At which share of Ga replaced by Al does the lattice parameter a of CaGa4O7 (C2/c) come to 13.277 Å, within a tolerance of 0.020 Å? Calculations with PBE, carried out in the unnamed plane-wave code, are used to answer this. Runs were possible at 0, 25, 50, 87.5 and 100 % only, and the discussion below is confined to these settings.

The first calculation, at 87.5 %, gives 13.018 Å. As the value falls short of the target and the direction of change is not yet known, a second run is carried out at 50 %. It gives 13.105 Å.

The last step moved the value in the right direction but not far enough. The next calculation is therefore made further on, at 25 %, and gives 13.191 Å. Drawing a straight line through the two most recent results, the target would be met at approximately 0 %. The calculation is therefore made at 0 %, the nearest available setting, and gives 13.274 Å. With this result, the target of 13.277 Å is met within the tolerance, and the search concludes after four runs.